## Searching among films that contain lead for a given band gap

Which of 11 films that contain lead reaches a band gap of 1.533 eV, within 0.060 eV, is settled by calculation. With PBE in VASP 6.6.1, the candidates are treated one at a time. Previous calculations provide the mean nearest-neighbour distance for all candidates. They are shown in the table that follows.

```
candidate        crystal structure                     film  mean nearest-neighbour distance (Å)
PbS(001)                 rock salt                   18.0 Å                                 2.79
PbBi(001)                        –  13 Å, Pb at the surface                                 3.17
CdPbTeSe(11-20)                R3m                    4.4 Å                                 2.71
Pb6Se5S(010)                  C2/m                   19.7 Å                                 2.97
PbSe(110)                rock salt                    6.5 Å                                 3.03
Pb5Te4Se(100)                 C2/m                   13.2 Å                                 3.04
AgPb(110)                CsCl type                    7.8 Å                                 3.12
InPb(11-20)                   R-3m                   10.5 Å                                 3.33
SnPbTeSe(11-20)                R3m                    6.7 Å                                 2.82
SnPbSeS(11-20)                 R3m                    8.5 Å                                 2.72
Pb2TeSe(11-20)                R-3m                    6.8 Å                                 3.08
```

In earlier results for films that contain lead, the crystals whose mean nearest-neighbour distance is larger mostly have a band gap that is smaller. This trend guides the choice.

The search starts with SnPbTeSe(11-20). Its band gap is 0.495 eV. To bring the value up, we move to a smaller mean nearest-neighbour distance and take CdPbTeSe(11-20), at 2.71 Å. The calculation gives 2.009 eV. A straight line through the last two points meets the target at a mean nearest-neighbour distance of about 2.74 Å. The nearest candidate left, SnPbSeS(11-20) with 2.72 Å, gives 1.058 eV. The search therefore finishes without finding the crystal it was meant to find. From the values obtained and the rule behind the choice of candidates, one expects that crystal to have a mean nearest-neighbour distance in the range from 2.71 Å to 2.72 Å. The candidates still untried all lie outside this range. The closest value seen so far is 1.058 eV, obtained for SnPbSeS(11-20).